For Pd (fcc), which thickness of a film with (110) faces gives a mean nearest-neighbour distance of 2.7356 Å within 0.0030 Å? Calculations with PBE in CP2K answer this. Results can be obtained only for 4.2, 7, 9.8 and 12.5 Å.

The first run is at 12.5 Å. It gives 2.7467 Å.

Too high on the first run, which used an end setting. The remaining settings all lie on one side. Next: 9.8 Å. Result: 2.7367 Å. The target was 2.7356 Å. This result is within the tolerance, so the search stops.